Calculations with r2SCAN in VASP are used to answer one question: at which thickness of a film with (100) faces does Nb2C (Pnma) reach a density of states near the Fermi level of 0.9 states/eV per atom, within 0.1 states/eV per atom? The available settings are limited to 5.4, 10.9, 16.3 and 21.7 Å. Other settings cannot be computed.

Our first run is at 21.7 Å. It yields 0.4 states/eV per atom.
The opening run, at one extreme of the settings, fell short of the target. Because of this, only settings on one side are left. We try 10.9 Å next and obtain 0.6 states/eV per atom.
The direction was right and the step too short. A run further on, at 5.4 Å, gives 0.9 states/eV per atom.
This is within the tolerance of the target, so the search ends after three runs.